# Search among crystals of space group P-3m1 that contain tin for a chosen elastic constant C33

The aim is to find, among 12 crystals of space group P-3m1 that contain tin, a crystal whose elastic constant C33 is 134.8 GPa to within 7.0 GPa. The elastic constant C33 was computed with PET-OMat-S in UPET, one candidate at a time.

Below, the candidates are listed together with their volume per atom from earlier calculations.

```
candidate	volume per atom (Å³)
CuAuPd2Sn2	17.626
SnPb2Se3	29.274
Mn2CdSnO6	12.495
InCuSn2	24.457
Ag5AuSn6	24.193
MnCo2RuSn2	14.776
InPdSn2	24.908
CoAuSn2	19.867
CuAg3Sn4	23.009
Ni3Au5Sn8	21.033
MgSn2Se2S	24.747
SrSi2Sn2	27.112
```

For crystals of space group P-3m1 that contain tin, earlier results indicate that the elastic constant C33 is mostly lower where the volume per atom is larger. The choice of candidates follows this trend. For the first candidate, MnCo2RuSn2, the calculation yields an elastic constant C33 of 237.6 GPa. This is too high, so the next candidate should have a larger volume per atom. We chose CuAg3Sn4, with a volume per atom of 23.009 Å³, which gives 84.7 GPa. A straight line through the last two results puts the target at a volume per atom of about 20.311 Å³. Of the candidates left, CoAuSn2 comes nearest (19.867 Å³), and it gives 172.4 GPa. The linear estimate based on the last two results is a volume per atom of about 21.214 Å³. We therefore calculated Ni3Au5Sn8, whose volume per atom of 21.033 Å³ is the closest among those left, and obtained 150.5 GPa. Taken together, the results so far and the rule that guided the search place the wanted crystal at a volume per atom between 21.033 Å³ and 23.009 Å³. None of the candidates not yet computed falls within this interval, so the search ends here. The closest result was obtained for Ni3Au5Sn8, at 150.5 GPa.